# Search for a specific formation energy among crystals of space group Pmmm

To find a formation energy of -1.074 eV/atom, within 0.100 eV/atom, among 13 crystals of space group Pmmm, I ran PBEsol calculations in VASP 6.6.1 for one candidate after another. Earlier calculations provide the mean nearest-neighbour distance for every candidate, as shown in the following table.

```
candidate   mean nearest-neighbour distance (Å)
TiTaSiGe                                   2.58
Al4CoNi2Cu                                 2.47
Y3Sc4AlN8                                  2.23
Ti2NbVS8                                   2.34
InNiCuAg                                   2.66
CoNiCu2                                    2.45
TiNb2VO8                                   1.98
Fe2NiPt                                    2.48
GaCuAgPt                                   2.65
HfNb7N8                                    2.18
Zr2SiGeTe8                                 2.77
HfNb2WO8                                   2.01
NaLaSi4                                    2.60
```

As a guide, earlier results for crystals of space group Pmmm suggest that a larger mean nearest-neighbour distance usually goes with a higher formation energy, and candidates are chosen on that basis. Starting with CoNiCu2, the result is 0.131 eV/atom. That is too high, so the next candidate should have a smaller mean nearest-neighbour distance: HfNb7N8, at 2.18 Å. It gave -1.313 eV/atom. Draw a straight line through the last two points. It reaches the target at a mean nearest-neighbour distance of roughly 2.22 Å. Y3Sc4AlN8, at 2.23 Å, is the closest match left. It gives -1.798 eV/atom. For Y3Sc4AlN8, the outcome departed from the target instead of approaching it, indicating that the mean nearest-neighbour distance is only a rough guide. Since the result is below the target, I chose a crystal with a larger mean nearest-neighbour distance, namely Ti2NbVS8 (2.34 Å), which gave -1.046 eV/atom. With this result, the crystal sought has been found, after four runs.